Which of 13 crystals of four elements has an effective electron mass of 0.898 mₑ within 0.030 mₑ? Candidates calculated in turn with PBE+D4 using VASP. Crystal structures were relaxed with PBE before these calculations.

Minimum direct gap for each candidate, from earlier calculations:

| candidate | structure | minimum direct gap (eV) |
|---|---|---|
| Ca4B3SbO10 | Cm | 3.680 |
| Na6IBrO2 | P4/mmm | 1.903 |
| Zn4B3SbO10 | Cm | 3.007 |
| Cd8Te6SeS | Pmm2 | 0.457 |
| AlGaIn2O6 | R3 | 1.995 |
| GaTlTeS | Pm | 0.429 |
| Cd4B3SbO10 | Cm | 2.683 |
| Al2CuAgO4 | P-6m2 | 1.817 |
| Hg4B3SbO10 | Cm | 1.547 |
| AlGaIn2O6 | P-6m2 | 1.956 |
| Zn2CdHgS4 | P3m1 | 0.652 |
| MgZn2Cd3S6 | P3m1 | 1.371 |
| Na2MgSi2O6 | R-3 | 3.639 |

The choice of candidates relies on earlier results for crystals of four elements, in which a larger minimum direct gap has mostly come with a larger effective electron mass.

Start with AlGaIn2O6 (R3): 0.218 mₑ.

This is too low, so the next candidate has a larger minimum direct gap: Ca4B3SbO10, with 3.680 eV. It gives 0.890 mₑ.

Accepted as the crystal looked for. Total: two runs.